At which biaxial strain in the (001) plane does the longitudinal speed of sound of AlSb (zinc blende) come to 4.452 km/s, within 0.010 km/s? This was determined from PBEsol calculations performed in Quantum ESPRESSO 7.5. Runs are available at 0, +1.5, +3 and +4.5 % and at no other settings.

The search started at 0 %, where the value obtained was 4.675 km/s. An extreme setting was used for the first run, and its value exceeded the target. The remaining candidates therefore all lay to one side of it. Moving to +1.5 % gave 4.611 km/s. From a linear estimate through the last two runs, the target should be reached at roughly +5.2 %. At +4.5 %, the closest accessible setting, the value was 4.452 km/s. With this value inside the tolerance, the search was concluded.